Calculations with PBE+D3(BJ) in VASP, carried out for one candidate at a time, are used to find which of 13 crystals with the rock-salt structure has a lattice parameter a of 4.973 Å within 0.090 Å. The mean atomic mass of each candidate is already known and is listed below.

```
candidate	mean atomic mass (u)
LiCl	21
PtSe	137
BiTe	168
LiH	4
AlN	20
LiF	13
TlF	112
YAs	82
SrO	52
BiSe	144
ScS	39
HoSe	122
LaAs	107
```

Among crystals with the rock-salt structure, a higher mean atomic mass has in earlier results mostly gone together with a larger lattice parameter a, and the selection follows this relation.

For the first candidate, LiH, the calculation gives 3.866 Å. This is too low, so a crystal with a higher mean atomic mass is taken next: YAs, whose mean atomic mass is 82 u. It gives 5.757 Å. Joining the two latest results by a straight line gives a mean atomic mass of roughly 50 u for the target. Among those left, SrO (52 u) is nearest, and its result is 5.158 Å. Following a straight line through the two most recent results leads to a mean atomic mass near 43 u. The next candidate is therefore ScS, at 39 u, giving 5.153 Å. As the result exceeds the target, the next candidate has a lower mean atomic mass. This is LiCl, at 21 u, which gives 5.030 Å. This crystal thus meets the target of 4.973 Å within the tolerance and ends the search after five runs.